To find which of 12 crystals of space group Im-3 has a formation energy of -0.13 eV/atom within 0.03 eV/atom, candidates are calculated singly with PBE in VASP 6.6.1.

Below is the volume per atom of each candidate, taken from earlier calculations.

```
candidate	volume per atom (Å³)
NaCo4Sb12	22.7
BaCo4P12	14.4
SmFe4P12	13.9
FeSb3	24.1
LaMn4Bi12	29.3
LaRu4P12	15.7
PrNi4Bi12	27.2
NdV4Si12	18.0
NaFe4As12	17.2
TbNi4Sb12	23.7
NdFe4As12	17.1
Y12InCo6	23.9
```

For crystals of space group Im-3, earlier results link the volume per atom to the formation energy: where the volume per atom is larger, the formation energy is mostly higher. The choice of candidates follows this.

A first calculation for Y12InCo6 yields -0.25 eV/atom. With the value too low, the next candidate is PrNi4Bi12, with a larger volume per atom (27.2 Å³). It yields -0.11 eV/atom. The search ends with this crystal, which meets the target of -0.13 eV/atom after two runs.